This section finds the pressure at which the lattice parameter a of NiPt (P4/mmm) comes to 2.665 Å, within 0.002 Å, using calculations with AM05 in SIESTA 5.4.2. Calculations are available only at 0, 4, 8 and 16 GPa.

The calculation at 0 GPa, the first in the series, gives 2.672 Å. So far the value is too high. It is known that pressure usually shortens the lattice parameters, and this points to 4 GPa as the next setting. The calculation there gives 2.664 Å. This meets the target of 2.665 Å within the tolerance, which ends the search. By interpolation between the runs, the setting for exactly 2.665 Å is about 3.50 GPa.